The share of Ge replaced by Ni at which Ge3N4 (P6_3/m) reaches a given lattice parameter a

The question here is what share of Ge replaced by Ni brings the lattice parameter a of Ge3N4 (P6_3/m) to 8.124 Å, within 0.001 Å. Runs with SevenNet-l3i5 in SevenNet are used to find it. The settings covered by the runs are 0, 4.17, 8.33 and 16.67 %. No other settings can be checked with this data.

The search starts at 8.33 %, where the result is 8.133 Å. That is too high, but one result alone does not tell which way to move. So the next run is at 0 %, which gives 8.118 Å. Following a straight line through the two most recent runs, the target would be met at roughly 3.3 %. At 4.17 %, the nearest setting, the result is 8.124 Å. That lies close enough to the target of 8.124 Å, so no further runs are needed.